### Finding the strain along [010] under uniaxial stress that gives Al2InP3 (Pmm2) a chosen mean nearest-neighbour distance

Here we want to know what strain along [010] under uniaxial stress brings the mean nearest-neighbour distance of Al2InP3 (Pmm2) to 2.4250 Å, within a tolerance of 0.0006 Å. Each step is a calculation with MACE-MPA-0 using MACE. You cannot pick any value you like here. Runs are possible at 0, +1, +2 and +3 %, and at no other settings.

Starting at 0 %, the result is 2.4136 Å.

So far the value is too low. Since stretching a crystal usually moves its atoms apart, the next setting should lie on the side this points to, so we try +2 %. It gives 2.4225 Å.

A straight line through the last two runs reaches the target at about +2.6 %. The nearest available setting is +3 %, which gives 2.4253 Å.

That is within the tolerance of the target, so the search is finished.